We searched for the strain along [0001] under uniaxial stress that gave ZnS (R3m) a uniaxial stress of −0.5 GPa, within 0.1 GPa. The calculations used Stillinger-Weber in LAMMPS 22 Jul 2025. Runs were possible only at -1.5, -0.75, +0.75 and +1.5 %.

At +1.5 %, the first run gave 0.9 GPa. More stretching needs more tensile stress. The value so far was too high, so this fixed the side to search. We ran +0.75 % and obtained 0.5 GPa. The result improved but did not reach the target. At −0.75 %, further along, we got −0.5 GPa. This lay within the tolerance of the target, so we stopped.

Here is the full record of runs, from first to last.

```
strain (%)  uniaxial stress (GPa)
1.5                           0.9
0.75                          0.5
−0.75                        −0.5
```